## Picking out one of the crystals of the ReO3 type by its lattice parameter a

Among 12 crystals of the ReO3 type, we look for one with a lattice parameter a of 3.772 Å, within 0.090 Å. We calculate candidates one by one with PBE in VASP.

We already know the mean atomic mass of every candidate, as the table shows.

```
candidate  mean atomic mass (u)
Si3Cl                      29.9
Zn3Se                      68.8
Mo3H                       72.2
AlP3                       30.0
Zn3O                       53.0
Ho3N                      127.2
BiTe3                     147.9
Sm3Ta                     158.0
Ni3O                       48.0
WO3                        58.0
Rb3N                       67.6
MoH3                       24.7
```

Among crystals of the ReO3 type, a higher mean atomic mass mostly goes with a larger lattice parameter a, according to earlier results. This guides our next pick.

The first candidate is Sm3Ta. It gives 5.669 Å. Too high. A lower mean atomic mass should help, so we try WO3 (58.0 u) and get 3.834 Å. This is the crystal we are looking for, so the search stops here.